Selecting among crystals that contain gallium by minimum direct gap

There are 16 crystals that contain gallium to choose from. We look for one with a minimum direct gap of 3.0 eV, within 0.1 eV, calculating one candidate at a time with LDA in CP2K. A separate relaxation with PBEsol supplied the crystal structures.

The following table gives the known mean atomic mass of each candidate.

<table>
<tr><th>candidate</th><th>structure</th><th>mean atomic mass (u)</th></tr>
<tr><td>Ga3AlN4</td><td>Pm</td><td>36.52</td></tr>
<tr><td>Al2Ga2InP5</td><td>I-4m2</td><td>46.31</td></tr>
<tr><td>VGaC2</td><td>R3m</td><td>36.17</td></tr>
<tr><td>YSc3Ga3In2N9</td><td>P31m</td><td>43.81</td></tr>
<tr><td>YSc2Ga3N6</td><td>C2</td><td>39.34</td></tr>
<tr><td>Ga2SiGeO7</td><td>Cm</td><td>32.01</td></tr>
<tr><td>K2GaAgCl6</td><td>Fm-3m</td><td>46.85</td></tr>
<tr><td>GaFeO3</td><td>R-3</td><td>34.71</td></tr>
<tr><td>Sc2GaInB2N6</td><td>C2</td><td>31.68</td></tr>
<tr><td>Ga3InAsP3</td><td>Cm</td><td>61.48</td></tr>
<tr><td>Zn2AlGa2InO8</td><td>Pm</td><td>38.57</td></tr>
<tr><td>GaAlN2</td><td>Pmc2_1</td><td>31.18</td></tr>
<tr><td>Sc3AlGaN5</td><td>Cm</td><td>30.16</td></tr>
<tr><td>GaInN2</td><td>Cm</td><td>53.14</td></tr>
<tr><td>InGaZnO4</td><td>R3m</td><td>44.85</td></tr>
<tr><td>Al2GaB2N5</td><td>Cm</td><td>21.53</td></tr>
</table>

Among crystals that contain gallium, a higher mean atomic mass has in earlier results mostly gone together with a smaller minimum direct gap. The search draws on this tendency.

We begin with Ga3InAsP3, which gives 0.8 eV.

The value lies below the target. A lower mean atomic mass is called for, and GaFeO3, at 34.71 u, gives 0.9 eV.

Too low a result points to a crystal with a lower mean atomic mass. The choice is Al2GaB2N5, with 21.53 u. It yields 3.0 eV.

The result falls within the tolerance around the target. This crystal is therefore the one looked for, found after three runs.